Calculations with PBE in VASP are used to find the pressure at which Li2V3MnO8 (R3m) has a lattice parameter c of 14.52 Å, within 0.03 Å. Runs are restricted to 0, 2, 4 and 8 GPa.

A value of 14.81 Å results from the initial run at 0 GPa. The value obtained so far is too high. Since pressure usually shortens the lattice parameters, 4 GPa was run next, and 14.62 Å was obtained.

A straight line through the last two runs reaches the target at about 6.1 GPa. The nearest available setting, 8 GPa, gives 14.45 Å. Neither 4 GPa nor 8 GPa gives a result within the tolerance, although the target of 14.52 Å lies between them and no setting exists between the two. The best of them is 8 GPa, at 14.45 Å. A straight line between their results meets 14.52 Å at about 6.4 GPa.